**Searching crystals that contain phosphorus for a given minimum direct gap**

Which of these 11 crystals that contain phosphorus has a minimum direct gap of 1.390 eV, within 0.090 eV? Each candidate is calculated in turn, with PBE in GPAW with local orbitals. Structures: relaxed first with PBEsol, a separate method.

The table gives the mean atomic mass, known for all candidates.

| candidate | structure | mean atomic mass (u) |
|---|---|---|
| TaPb2PO6 | Amm2 | 72.23 |
| AlGaBP3 | P3m1 | 33.41 |
| B4Sb3P | Cm | 54.94 |
| AlGa3AsP3 | R3m | 50.50 |
| Al2GaAsP2 | Imm2 | 43.43 |
| AgPN2 | I-42d | 41.71 |
| BP | zinc blende | 20.89 |
| GaInBP3 | P3m1 | 48.05 |
| Al2Ga2AsP3 | Pm | 45.16 |
| Ga3As2P | Imm2 | 65.00 |
| In4AsP3 | P-4m2 | 78.39 |

The choice rests on earlier results for crystals that contain phosphorus. In these, the minimum direct gap mostly falls as the mean atomic mass rises. First candidate: Ga3As2P, giving 0.966 eV. The result is below the target. So the next pick is B4Sb3P, with a lower mean atomic mass of 54.94 u. It gives 0.667 eV. B4Sb3P breaks the rule of thumb. Its result lies further from the target. Other factors besides the mean atomic mass matter. The search continues. Since the result is too low, the next candidate has a lower mean atomic mass. This is AgPN2, with 41.71 u. Its result: 2.758 eV. A straight line through the last two results puts the target at a mean atomic mass of about 50.37 u. Of the candidates left, AlGa3AsP3 comes nearest, at 50.50 u. It gives 1.348 eV. That is close enough to 1.390 eV. This crystal is the answer.